The runs below search 10 crystals of space group P4/mmm for one with an elastic constant C13 of 141 GPa, within 6 GPa. Candidates are taken in turn, and each is calculated with PBEsol in VASP 6.6.1.

Earlier calculations give the formation energy of each candidate, and these values are listed in the following table.

| candidate | formation energy (eV/atom) |
|---|---|
| NaCdO2 | -0.93 |
| CuAgCl2 | -0.28 |
| ZnCd2Pt | -0.12 |
| BaAlS2F | -2.08 |
| NbCu | 0.09 |
| La2ScAlO6 | -3.43 |
| NiPt2Re | 0.11 |
| NbCo2Ir | -0.36 |
| InCuAu2 | -0.10 |
| CaPbBi2 | -0.43 |

Among crystals of space group P4/mmm, earlier results indicate that a higher formation energy mostly goes with a higher elastic constant C13, so the search was steered by the formation energy of each candidate.

The search starts with NiPt2Re, whose elastic constant C13 comes out at 243 GPa.

That result is too high, so the next candidate is a crystal with a lower formation energy: BaAlS2F, whose formation energy is -2.08 eV/atom. It gives 53 GPa.

The last two results, joined by a straight line, point to a formation energy of about -1.07 eV/atom. Since NaCdO2 comes nearest among those left, with -0.93 eV/atom, it is calculated next and gives 48 GPa.

With NaCdO2, the result moved the wrong way despite the rule of thumb, so other factors besides the formation energy play a part. The search is continued. To bring the value up, the search turns to NbCu, which has a higher formation energy of 0.09 eV/atom. Its result is 144 GPa.

That result matches the target of 141 GPa, so this crystal is the one that was sought.